The task: find the strain along [001] under uniaxial stress at which the band gap of BP (zinc blende) comes to 1.314 eV, within 0.010 eV. The runs use r2SCAN in VASP. Each run must use one of the listed settings. These are 0, +0.8, +1.6 and +2.4 %.

Run one is at 0 %. It yields 1.438 eV. The first run used the setting at one end of the range. Its result was too high. Only settings on one side remain, so +1.6 % comes next. It gives 1.307 eV. That is close enough to 1.314 eV. The search stops after two runs. Interpolating between the runs, the value would be exactly 1.314 eV near +1.515 %.